### Searching crystals of space group P3m1 that contain nitrogen for a target formation energy

The aim was to find, among 10 crystals of space group P3m1 that contain nitrogen, a crystal with a formation energy of −1.5190 eV/atom within 0.0600 eV/atom. Calculations used PBE in VASP, one candidate after another.

We list below the volume per atom of each candidate. The values come from earlier calculations.

\begin{tabular}{lr}
\hline
candidate & volume per atom (Å³) \\
\hline
ScAl4GaN6 & 11.459 \\
TiZnSbN & 17.761 \\
TiCdSbN & 23.378 \\
GaInAs2N4 & 14.281 \\
HfSi2CN2 & 11.211 \\
Al2Ga2SbN3 & 15.147 \\
Al3Ga5N8 & 11.337 \\
TiHgSbN & 24.457 \\
GaIn3N4 & 15.019 \\
ZrTi3Nb2N6 & 10.419 \\
\hline
\end{tabular}

For crystals of space group P3m1 that contain nitrogen, earlier results show that the formation energy is mostly higher where the volume per atom is larger. The search made use of this.

We began with TiCdSbN, which gives −0.0516 eV/atom. The result exceeds the target. Al3Ga5N8, with its smaller volume per atom of 11.337 Å³, gives −0.8145 eV/atom. The value is too high. The next candidate, ZrTi3Nb2N6, has a smaller volume per atom of 10.419 Å³ and gives −1.4775 eV/atom. The result is within the tolerance, so the search ends with this crystal after three runs.